## Sc3InN4 (C2/m): adjusting biaxial strain in the (001) plane to reach a set band gap

At what biaxial strain in the (001) plane does Sc3InN4 (C2/m) have a band gap of 0.776 eV, within 0.005 eV? LDA runs in SIESTA are used to find out. These calculations used structures already relaxed with PBE. Runs are possible only at -3, -2, -1 and 0 %.

A first calculation at 0 % returns 0.880 eV. Already at an end of the range, the first run gave a value that is too high. That leaves settings on one side only. Next is -2 %, which gives 0.824 eV.

By a linear estimate, the target lies near -3.7 %. The next run uses the nearest setting, -3 %, and returns 0.775 eV. This lies within the tolerance. Done in three runs.